This section determines the pressure at which the density of AlNi2W (Heusler) reaches 11.10 g/cm³, within 0.04 g/cm³. The question is answered by calculations with PET-OMAD-S in UPET 0.3.1. Only the settings 0, 4, 8, 12 and 16 GPa are accessible to calculation.

At 0 GPa, the first run produces a value of 10.89 g/cm³. The result so far is too low. The relation that pressure raises the density determines the side on which the search continues, and the calculation at 4 GPa yields 11.09 g/cm³. This value lies within the tolerance, and the search concludes.